Which of the crystals that contain aluminium reaches the wanted Debye temperature

This section describes a search among 11 crystals that contain aluminium for a Debye temperature of 553 K, within a tolerance of 10 K. Each candidate was calculated in turn with SevenNet-l3i5 as implemented in SevenNet 0.13.0. The table below gives the volume per atom for each candidate, as obtained in earlier calculations.

```
candidate                  volume per atom (Å³)
AlInFe6C2 (Fm-3m)                          11.0
Al2GaInSb4 (R3m)                           31.6
Al2In2Sb3P (Pmm2)                          30.4
Al3BAs2P2 (Pmm2)                           19.3
TiAl9Ni2Pt3 (R3)                           15.8
YAl3F12 (Im-3m)                            14.3
LuSc2AlO6 (R3)                             11.4
AlGa4SbP4 (Cm)                             22.4
AlInMo6 (Pm-3)                             16.1
ScAlO3 (cubic perovskite)                   9.7
AlAgTe2 (R-3m)                             25.3
```

Earlier results for crystals that contain aluminium show that those with a larger volume per atom mostly have a lower Debye temperature. We use this to guide the choice of candidates.

We started with Al3BAs2P2, which gives 445 K. Too low a value calls for a smaller volume per atom. The next candidate is TiAl9Ni2Pt3, at 15.8 Å³, and it gives 310 K. The rule of thumb fails for TiAl9Ni2Pt3, whose result lies further from the target. The volume per atom alone does not determine the outcome, so we proceed with further candidates. Since the result is too low, we moved to a smaller volume per atom and calculated ScAlO3 (9.7 Å³), obtaining 811 K. Fitting a straight line to the last two results gives a volume per atom of about 12.8 Å³ for the target. The next candidate is LuSc2AlO6 (11.4 Å³), the nearest one remaining, which gives 554 K. This crystal satisfies the target of 553 K, which ends the search.